Finding a crystal with a target net spin moment per atom outside the frozen 4f shells among crystals of space group Cm

The task is to find which of 11 crystals of space group Cm reaches a net spin moment per atom outside the frozen 4f shells of 1.14 μB ±0.06 μB. Candidates are run one by one with PBE in VASP.

Previous calculations provide the volume per atom for each candidate, listed below.

<table>
<tr><th>candidate</th><th>volume per atom (Å³)</th></tr>
<tr><td>PrErMn4Co13</td><td>13.15</td></tr>
<tr><td>Ho3TmMn8</td><td>16.63</td></tr>
<tr><td>Tm4MnS7</td><td>21.27</td></tr>
<tr><td>Tm4FeSeS6</td><td>21.31</td></tr>
<tr><td>Er4MnS7</td><td>21.48</td></tr>
<tr><td>Pr2Mn3Sb4S12</td><td>22.43</td></tr>
<tr><td>Dy11Co4Ge5Sn</td><td>22.92</td></tr>
<tr><td>Sm2Fe15Co2</td><td>13.67</td></tr>
<tr><td>TbErTi2Fe22</td><td>12.95</td></tr>
<tr><td>Dy4MnSe7</td><td>25.15</td></tr>
<tr><td>SmErTa2Co22</td><td>12.61</td></tr>
</table>

For crystals of space group Cm, previous calculations show volume per atom and net spin moment per atom outside the frozen 4f shells mostly moving in opposite directions: a larger volume per atom, a smaller net spin moment per atom outside the frozen 4f shells. The choice follows from that.

I started with Dy11Co4Ge5Sn. Its net spin moment per atom outside the frozen 4f shells comes out as 0.10 μB. Too low. A smaller volume per atom should help, so the next candidate is Ho3TmMn8, with a volume per atom of 16.63 Å³. It gives 0.00 μB. That went against the rule of thumb: Ho3TmMn8 is further from the target, so more than the volume per atom matters. As the value fell short of the target, SmErTa2Co22, whose volume per atom is smaller at 12.61 Å³, was calculated next and gave 1.12 μB. So this one matches 1.14 μB, and the search ends here.